Task: tune the biaxial strain in the (001) plane until MgO (rock salt) has a minimum direct gap of 4.815 eV, within 0.030 eV. All runs are WC in ABINIT 10.8.3. All geometries had been relaxed with PBEsol before this step. The available settings are limited to -2.4, -1.2, 0, +1.2 and +2.4 %, and the answer must be sought among these.

Run 1 at +2.4 % gives 4.312 eV.

Since the first run already used an extreme setting and its value was too low, the search can only move one way. 0 % is next and gives 4.665 eV.

The linear estimate says about -1.0 %. We ran the nearest available setting, -1.2 %, and got 4.797 eV.

That matches 4.815 eV within the tolerance. Search finished.